Adjusting pressure to reach a set minimum direct gap for YAlO3 (P3m1)

This report covers a search for the pressure that gives YAlO3 (P3m1) a minimum direct gap of 3.28 eV within 0.02 eV, based on PBEsol calculations in GPAW. The search is confined to 0, 2, 4 and 6 GPa, since runs are possible at these settings only.

A first run at 0 GPa gives a value of 3.05 eV. Setting 4 GPa was chosen next. The first run, at the end of the available range, had given a value below the target, which leaves only settings on one side. The run with 4 GPa gives 3.29 eV. This is within tolerance of the target, and the search ends. Exactly 3.28 eV would correspond to about 3.83 GPa, by interpolation between runs.